The aim is to find the biaxial strain in the (001) plane at which the density of Al5Co4Ni (P4/m) reaches 6.190 g/cm³, within 0.004 g/cm³. This is determined with PBE calculations in VASP. Runs are available at -3.6, -2.4, -1.2 and 0 % and at no intermediate or further settings.

The first calculation is done at 0 % and gives 6.082 g/cm³. The result so far is too low. Since stretching a crystal usually lowers its density, the next run used -1.2 %, which gave 6.128 g/cm³. From the last two runs, a linear estimate gives roughly -2.8 %. The next run is therefore at -2.4 %, the nearest possible setting, and gives 6.178 g/cm³. Continuing in the same direction to -3.6 % gives 6.187 g/cm³, as the previous step was too short. Since this is close enough to 6.190 g/cm³, the search is complete.